Candidates are 14 crystals that contain ruthenium. Want shear modulus at 55.88 GPa, within 4.00 GPa. r2SCAN in the unnamed plane-wave code, one at a time.

Each candidate already has a calculated volume per atom. The values are below.

```
candidate           volume per atom (Å³)
RuSiGe (P4/nmm)                    15.14
Ba2TiRuO6 (P4/mmm)                 12.72
AgPt2Ru (P3m1)                     15.32
NiRu3 (P-6m2)                      12.89
TaNb2Ru3 (P4/mmm)                  15.81
Sr3Zr2RuO9 (P-3m1)                 13.48
AlRu2W (Heusler)                   14.12
TiTaAlRu (P4mm)                    15.87
Cu2RuMo (P4/mmm)                   13.11
TiRuGe (P4/nmm)                    16.12
TiAgPtRu (F-43m)                   15.29
LaRuC (P4/nmm)                     19.71
AlRu2Si (P4/mmm)                   12.71
CuAgIrRu (P4mm)                    14.17
```

Earlier results on crystals that contain ruthenium: as the volume per atom rises, the shear modulus mostly falls. A larger volume per atom usually means a lower shear modulus. This guides which candidate to try. First candidate: NiRu3. Shear modulus: 152.30 GPa. Over target, so larger volume per atom next. Candidate LaRuC, volume per atom 19.71 Å³. Result: 30.63 GPa. Under target, so smaller volume per atom next. Candidate TiRuGe, volume per atom 16.12 Å³. Result: 58.82 GPa. So this crystal meets the target of 55.88 GPa. Search finished after three runs.